One of 9 crystals that contain gallium is to be found whose minimum direct gap is 1.67 eV, to within 0.05 eV. PBE0@PBE calculations in GPAW treat one candidate at a time. Relaxation of the structures was done first, with PBE+D3(BJ).

The mean atomic mass of each candidate is already known:

| candidate | structure | mean atomic mass (u) |
|---|---|---|
| Ga2In2Se3S | Cm | 80 |
| Al3Ga5Se8 | P3m1 | 66 |
| Al2Ga5InSe8 | P3m1 | 72 |
| GaInSe2 | P3m1 | 86 |
| GaIn3Se4 | Pm | 91 |
| Ga4Se3S | P3m1 | 68 |
| Al2Ga5InTe8 | P3m1 | 96 |
| GaS | P6_3/mmc | 51 |
| Al2Ga5InS8 | P3m1 | 48 |

For crystals that contain gallium, a higher mean atomic mass has mostly gone with a smaller minimum direct gap in earlier results, and the choice follows this.

For Al3Ga5Se8, the first candidate, the minimum direct gap is 2.64 eV.

To lower the result, the next crystal has a higher mean atomic mass: GaIn3Se4, 91 u, giving 1.61 eV.

A straight line through the last two results puts the target at a mean atomic mass of about 90 u. Of those left, GaInSe2 (86 u) is nearest and gives 1.67 eV.

The search is over: this is the crystal sought. Total: three runs.